Among 12 crystals that contain indium, one with an effective electron mass of 0.27 mₑ within 0.01 mₑ is sought. Candidates are calculated one after the other with SCAN using VASP. Previous calculations have established the band gap of each candidate. The table below presents these values.

| candidate | structure | band gap (eV) |
|---|---|---|
| YAlIn2O6 | R3 | 2.936 |
| NaInO2 | P6_3/mmc | 1.268 |
| Al2GaInO6 | P-3m1 | 3.378 |
| InAlN2 | P-6m2 | 1.093 |
| InBN2 | P-4m2 | 1.077 |
| YGa2InN4 | I-4 | 1.637 |
| GaInHgTe4 | I-4 | 0.669 |
| InBAsP | Pmn2_1 | 0.481 |
| AlInO3 | I4/mcm | 1.318 |
| Al3InO6 | R3 | 4.449 |
| AlInAs2 | P-4m2 | 1.079 |
| ScIn3O6 | Pc | 2.425 |

As earlier results for crystals that contain indium show, those with a larger band gap mostly have a larger effective electron mass as well, and this relationship informs the order in which candidates are examined.

The calculation for AlInO3, taken first, gives 0.25 mₑ. This value is too low, so a crystal with a larger band gap is considered next: YGa2InN4, whose band gap is 1.637 eV. It gives 0.21 mₑ. The result for YGa2InN4 moved away from the target, contrary to the rule of thumb, which shows that the band gap is not the only factor. Since the result falls short of the target, the next candidate is chosen with a larger band gap. This is YAlIn2O6, with a band gap of 2.936 eV, and its calculation yields 0.32 mₑ. Drawing a straight line through the two most recent results, the target corresponds to a band gap of roughly 2.346 eV. Among the candidates left, ScIn3O6, with 2.425 eV, lies closest, and its calculation gives 0.28 mₑ. With this result, the crystal sought has been found, the target of 0.27 mₑ having been met after four runs.